# Screening crystals of space group Imm2 that contain molybdenum for a target Debye temperature

We seek a crystal with a Debye temperature of 362.78 K, within 10.00 K, among 9 crystals of space group Imm2 that contain molybdenum. Each candidate is calculated in turn with MACE-MPA-0, using MACE.

The following table gives the known mean atomic mass of each candidate.

```
candidate	mean atomic mass (u)
VMoP2	52.21
Pd3Rh5Mo	103.31
TiMo3N2	60.62
Ti3MoN2	44.59
W3MoC4	86.94
Zr3MoN2	66.27
Hf3MoN2	109.91
Cr3MoN2	46.66
Cd2MoC2	68.96
```

Earlier results for crystals of space group Imm2 that contain molybdenum show that the mean atomic mass and the Debye temperature mostly move in opposite directions. This trend guides the choice of candidates. Cd2MoC2 is calculated first. The result is 232.03 K. This result is too low. A crystal with a lower mean atomic mass is taken next. This is Ti3MoN2, with a mean atomic mass of 44.59 u, and it gives 560.90 K. The last two results define a straight line that meets the target at a mean atomic mass near 59.27 u. The candidate TiMo3N2, with 60.62 u, comes closest. The calculation gives 481.48 K. This result is too high. A crystal with a higher mean atomic mass is taken next. This is Zr3MoN2, with a mean atomic mass of 66.27 u, and it gives 423.39 K. The search ends without a match. The results so far and the rule that guided the search put the mean atomic mass of the wanted crystal between 66.27 u and 68.96 u. None of the untried candidates falls in that range. The closest result was that of Zr3MoN2, at 423.39 K.